At what volume per atom does P (Pm-3m) have a pressure of 11.2 GPa, within 1.0 GPa? revPBE runs in VASP 6.6.1 are used to find out. The available settings are 12.985, 13.576, 14.165 and 16.527 Å³, and nothing in between can be run.

At 12.985 Å³, the first result is 19.0 GPa. Because a smaller volume means a higher pressure, a value that is too high calls for a move toward 14.165 Å³. There the result is 4.9 GPa.

A straight line through the last two runs reaches the target near 13.64 Å³. The nearest available setting is 13.576 Å³, which gives 11.0 GPa. Close enough to 11.2 GPa. The search stops after three runs.